This section describes a search for the pressure at which the calculated mean nearest-neighbour distance of TiTaGe2O6 (Fm-3m) equals 2.08 Å within 0.01 Å. All runs used SevenNet-l3i5 as implemented in SevenNet. Runs are available at 0, 4, 8 and 16 GPa and at no other settings.

At 0 GPa, the calculated value is 2.13 Å. The value obtained so far is too high. Since pressure usually brings the atoms closer together, the next run was made at 4 GPa, which gives 2.12 Å.

A linear estimate based on the last two points places the target near 20.0 GPa. We therefore ran at 16 GPa, the closest setting available, and obtained 2.08 Å. With the target of 2.08 Å now matched within the tolerance, the search ends after three runs.